**Adjusting the band gap of SrO (rock salt) by pressure**

This section describes a search for the pressure that brings the band gap of SrO (rock salt) to 5.334 eV, within 0.006 eV. All runs use G0W0@LDA in ABINIT. The crystal structures used in these calculations had previously been relaxed with r2SCAN. Runs can be carried out at 0, 5, 10 and 20 GPa only.

The search begins at 0 GPa, where the result is 5.364 eV. With the first run placed at the limit of the range and its value above the target, the choice of direction is fixed. The workflow proceeds to 5 GPa, for which the result is 5.349 eV. On a linear estimate from the last two runs, the target lies near 10.0 GPa. The closest setting available is 10 GPa, and the result there is 5.330 eV. This value agrees with the target of 5.334 eV within the tolerance, so no further run is required.